Identifying a crystal with a prescribed band gap among crystals that contain lutetium

We searched among 14 crystals that contain lutetium for one with a band gap of 4.643 eV, within 0.200 eV, calculating the band gap with PBEsol in SIESTA 5.4.2 for one candidate at a time. The geometries underlying these results were relaxed with PBE in a preceding step. Each candidate's mean atomic mass was known beforehand and is given in the table below.

| candidate | structure | mean atomic mass (u) |
|---|---|---|
| LuZrAu4 | C2/m | 175.7 |
| LuScO3 | I4/mcm | 53.6 |
| LuGaO3 | I4/mcm | 58.5 |
| Lu4S5O | Cm | 87.6 |
| LuGa5Co | P4/mmm | 83.2 |
| LuNi5 | P6/mmm | 78.1 |
| LuNbO4 | P2_1 | 55.3 |
| La2LuAlO6 | R-3 | 57.6 |
| LuRe2SiC | Cmcm | 117.5 |
| LuZrNbAl | Pmm2 | 96.5 |
| LuScTa2O8 | P2 | 59.2 |
| LuRu2Si2 | I4/mmm | 86.7 |
| LuYO3 | R3c | 62.4 |
| LuScAl2O6 | R3 | 37.0 |

Earlier results for crystals that contain lutetium link a higher mean atomic mass to a smaller band gap in most cases, and this tendency served as a guide in choosing among them.

For the first candidate, Lu4S5O, we obtain a band gap of 1.677 eV. The value falls short of the target, and we therefore selected LuScAl2O6, whose mean atomic mass of 37.0 u is lower. Its calculation gives 4.538 eV. This candidate is accordingly the crystal in question, which brought the search to an end.